Search over the biaxial strain in the (0001) plane for Ir (hcp), target maximum zone-centre phonon frequency without LO shift 185.83 cm⁻¹, tolerance 0.50 cm⁻¹. Method PBE, program VASP. Available settings for the runs: -3, -2, -1 and 0 %. No other values can be run.

The first calculation, at 0 %, yields 194.60 cm⁻¹. The starting setting was the end of the available range, and its value was too high. The search can move in one direction only. Next: -2 %, giving 187.67 cm⁻¹. From a linear estimate through the last two points, the target lies at about -2.5 %. The nearest setting available is -3 %, which gives 185.57 cm⁻¹. The target was 185.83 cm⁻¹, and this result is within tolerance. Done.